Suppose we need the lattice parameter a of TiNb3N4 (R-3m) to be 3.0545 Å, within 0.0010 Å. Calculations with PET-OMat-S in UPET 0.3.1 tell us which pressure achieves this. Calculations are available only at the following settings: 0, 1.5, 3 and 6 GPa.

We begin at 0 GPa and obtain 3.0779 Å. With the result too high, we can rely on a simple physical fact: pressure usually shortens the lattice parameters. The setting that this suggests next is 3 GPa, and it gives 3.0658 Å. Drawing a straight line through the two most recent results, the target lies at roughly 5.8 GPa. At the nearest setting, 6 GPa, the result is 3.0544 Å. With that, the target is met within the tolerance, and the search ends.